## Finding the biaxial strain in the (100) plane that gives Bi3SbTe5Se (Cm) a chosen density

At which biaxial strain in the (100) plane does the density of Bi3SbTe5Se (Cm) reach 7.32 g/cm³, to within 0.01 g/cm³? Calculations with PBE+D3 in CP2K are used to find out. A run may be requested at -1, 0, +1 and +2 %, but not at any other setting.

At +1 %, the starting point, the result is 7.21 g/cm³. So far the result is too low. Given that stretching a crystal usually lowers its density, the setting on the side indicated is 0 %, and it yields 7.27 g/cm³. Drawing a straight line through the last two results, we expect the target at about −0.8 %. The nearest setting we can use is −1 %. It gives 7.32 g/cm³. Since this is close enough to 7.32 g/cm³, the search ends at this point.